### Search for the pressure that gives Al6Sb2P3N (P3m1) a target lattice parameter c

The question is at which pressure the lattice parameter c of Al6Sb2P3N (P3m1) reaches 19.1572 Å, within 0.0200 Å. Calculations with r2SCAN in VASP answer it. Only the settings 0, 1.5, 3, 4.5 and 6 GPa are available for runs.

Run 1: 0 GPa. Result: 19.3987 Å. The current value is too high. It is known that pressure usually shortens the lattice parameters. The next setting is chosen on that basis. The run uses 3 GPa. It gives 19.2223 Å. Drawing a straight line through the last two runs puts the target at about 4.1 GPa. The run is made at 4.5 GPa, as close as possible. It gives 19.1440 Å. This matches the target of 19.1572 Å closely enough. The search ends.

All runs from this protocol are collected in the following table. They appear in the order of execution.

| pressure (GPa) | c (Å) |
|---|---|
| 0 | 19.3987 |
| 3 | 19.2223 |
| 4.5 | 19.1440 |